Finding the biaxial strain in the (001) plane that gives Sr2HfTiO6 (P4/mmm) the volume per atom we want

This example shows how to search for the biaxial strain in the (001) plane that brings the volume per atom of Sr2HfTiO6 (P4/mmm) to 12.91 Å³, within 0.05 Å³. Each run is a PBE calculation in VASP. Runs are possible at -1.5, 0, +1.5 and +3 %, and at no other settings in between or beyond these.

We begin at 0 %, which gives 13.22 Å³.

With the value currently too high, we can use the fact that stretching a crystal usually gives it more volume. This points us to -1.5 %, which gives 12.93 Å³.

This is within the tolerance, so the search ends here.